# Effect of pressure on the change in volume per atom of SiC (zinc blende)

We want the pressure at which SiC (zinc blende) has a change in volume per atom of −3.614 %, to within 0.200 %. The runs below use LAK in VASP. Only the settings 2.5, 5, 7.5 and 10 GPa can be used here, so any value in between has to be judged from these runs.

Run 1 is at 5 GPa and yields −2.154 %. That is too high, and a single run does not tell us which way to move. A second run at 10 GPa gives −4.103 %. Since the results at 5 GPa and 10 GPa bracket the target, we try 7.5 GPa, which lies between them. The result is −3.152 %. Neither 7.5 GPa nor 10 GPa gives a result within the tolerance, although the target of −3.614 % falls between them and no setting lies in between. The nearer one is 7.5 GPa, with −3.152 %. Linear interpolation suggests the target would be reached at about 8.7 GPa.